Target formation energy in crystals of space group P-6m2 that contain nitrogen

Among 11 crystals of space group P-6m2 that contain nitrogen, one with a formation energy of -1.40 eV/atom, within 0.03 eV/atom, is sought. The formation energy is obtained with SevenNet-l3i5 in SevenNet, one candidate per run.

For each candidate, the mean nearest-neighbour distance from earlier calculations is given below.

\begin{tabular}{lr}
\hline
candidate & mean nearest-neighbour distance (Å) \\
\hline
HfTiN2 & 2.18 \\
HfTaN2 & 2.22 \\
ZrMoN2 & 2.23 \\
ZrNbN2 & 2.24 \\
TiNbN2 & 2.18 \\
ScHf4AlN2 & 2.45 \\
Sc2NiGeN4 & 1.99 \\
La2ZrS2N2 & 2.52 \\
Sc2Ni2N3Cl3 & 2.12 \\
TaVN2 & 2.13 \\
HfNbN2 & 2.25 \\
\hline
\end{tabular}

The candidates are crystals of space group P-6m2 that contain nitrogen. For such crystals of space group P-6m2 that contain nitrogen, earlier results link a larger mean nearest-neighbour distance with a lower formation energy in most cases. The choice relies on this link.

The first candidate is ScHf4AlN2, with a formation energy of -1.03 eV/atom. The value exceeds the target, so the search moves to a larger mean nearest-neighbour distance. La2ZrS2N2, at 2.52 Å, gives -1.43 eV/atom. With this result the target of -1.40 eV/atom is met, and the search stops after two runs.